# A target volume per atom among crystals of space group P4/mmm

Using VASP and PBE, the volume per atom of 14 crystals of space group P4/mmm is calculated one candidate at a time until a value of 11.6 Å³ within 0.8 Å³ is found. Known values of mean atomic mass for all candidates are given in the following table.

```
candidate  mean atomic mass (u)
Ga2PdS2                    62.0
WTeS5                      67.4
TaAl5                      52.6
Ti2Al5Ni3                  40.7
Hf2WS2                    121.0
Ga2As2Te                   83.4
TbGa2O3                    57.7
Be3S5                      23.4
Pb4O                      169.0
AlC2                       17.0
ZrRuN2                     55.1
SiO                        22.0
Be2Pt                      71.0
LiBH4                       3.6
```

For crystals of space group P4/mmm, earlier results indicate that the volume per atom is mostly larger where the mean atomic mass is higher. Candidates are chosen accordingly. The search starts with LiBH4, which gives 6.5 Å³. With the result too low, Be3S5 is calculated next, as its mean atomic mass of 23.4 u is higher. The value obtained is 15.0 Å³. The last two results, joined by a straight line, point to a mean atomic mass of about 15.5 u. The candidate AlC2, with 17.0 u, lies closest and gives 8.4 Å³. As the last value lies below the target, SiO, with a higher mean atomic mass of 22.0 u, follows. It yields 11.1 Å³. This crystal is therefore the one sought, and the search ends after four runs.